For CoCuAgSn (F-43m), the pressure is to be found at which the volume per atom comes to 15.2 Å³ ± 0.1 Å³. Each setting is calculated with SevenNet-0 in SevenNet. Calculations are available only at the following settings: 0, 2.5, 5, 7.5 and 10 GPa.

Starting at 0 GPa, the result is 15.5 Å³.

So far the result is too high. It is known that pressure lowers the volume per atom. The search therefore continues with 2.5 GPa, and the calculation returns 15.2 Å³.

The result lies close enough to the target of 15.2 Å³, and the search stops after two runs.